**Adjusting the thickness of a film with (010) faces to reach a wanted mean nearest-neighbour distance in CaF2 (Pmc2_1)**

The task is to find the thickness of a film with (010) faces that brings the mean nearest-neighbour distance of CaF2 (Pmc2_1) to 2.239 Å, within 0.002 Å. Each run is a calculation with PET-MAD-S 1.6 in UPET. Only the settings 4.2, 8.3, 12.5 and 16.7 Å are available for the calculations.

Start with a run at 16.7 Å. This gives 2.245 Å.

The first setting lies at the end of the range. Its value is too high. So the search continues on the one side that is left, with 8.3 Å. This gives 2.225 Å.

The target lies between the results at 8.3 Å and 16.7 Å. So we try 12.5 Å, which lies between them. It gives 2.240 Å.

This is within the tolerance. The search ends here.